At which biaxial strain in the (010) plane does the volume per atom of TiVSi2 (Pmm2) reach 13.764 Å³, within 0.030 Å³? Calculations with r2SCAN in VASP are used to find it. No settings other than -1.2, 0, +1.2 and +2.4 % can be run.

Run 1, at 0 %: 13.612 Å³. The search moves to +1.2 %, because the value is too low and stretching a crystal usually gives it more volume. At +1.2 % the result is 13.776 Å³. This is within the tolerance, and the search ends after two runs.